Calculations with LDA in the unnamed plane-wave code are used to find, among 10 crystals that contain sulfur, a crystal with a band gap of 3.4 eV, within 0.1 eV. The candidates are treated one at a time. Values of the mean atomic mass, available beforehand for every candidate, are collected in the table below.

```json
[
  {"candidate": "SnS", "structure": "Pnma", "mean atomic mass (u)": 75.4},
  {"candidate": "WS2", "structure": "P6_3/mmc", "mean atomic mass (u)": 82.7},
  {"candidate": "KCSN", "structure": "Pbcm", "mean atomic mass (u)": 24.3},
  {"candidate": "CuInS2", "structure": "chalcopyrite", "mean atomic mass (u)": 60.6},
  {"candidate": "MgS", "structure": "P6_3mc", "mean atomic mass (u)": 28.2},
  {"candidate": "LiZnPS4", "structure": "I-4", "mean atomic mass (u)": 33.1},
  {"candidate": "HgS", "structure": "zinc blende", "mean atomic mass (u)": 116.3},
  {"candidate": "HgS", "structure": "rock salt", "mean atomic mass (u)": 116.3},
  {"candidate": "Ag3SI", "structure": "R3", "mean atomic mass (u)": 96.5},
  {"candidate": "MgS", "structure": "zinc blende", "mean atomic mass (u)": 28.2}
]
```

Earlier results for crystals that contain sulfur show that those with a higher mean atomic mass mostly have a smaller band gap. This tendency guides the choice of candidates here.

For HgS (zinc blende), the first crystal considered, the band gap comes out as 0.0 eV.

To raise the result, a candidate with a lower mean atomic mass is selected, namely LiZnPS4 (33.1 u). It yields 2.6 eV.

This value is too low, so a crystal with a lower mean atomic mass is considered next: KCSN, whose mean atomic mass is 24.3 u. It gives 3.7 eV.

The result is above the target, which points to a crystal with a higher mean atomic mass. For MgS (P6_3mc), with a mean atomic mass of 28.2 u, the value obtained is 3.4 eV.

This crystal is therefore the one that was sought, and the search ends after four runs.